Finding the biaxial strain in the (0001) plane at which AlN (wurtzite) has the desired mean nearest-neighbour distance

The aim is to find the biaxial strain in the (0001) plane at which the mean nearest-neighbour distance of AlN (wurtzite) comes to 1.8856 Å, within 0.0010 Å. Calculations with AM05 in Quantum ESPRESSO are used for this. The runs are restricted to the settings -0.75, 0, +0.75 and +1.5 %. Intermediate values cannot be computed.

Starting at 0 %, the result is 1.8937 Å. As stretching a crystal usually moves its atoms apart, and the present result is too high, the setting −0.75 % lies on the appropriate side. Its run gives 1.8853 Å. This value meets the tolerance, and no further runs are needed. An interpolation between the runs places the exact target of 1.8856 Å at about −0.723 %.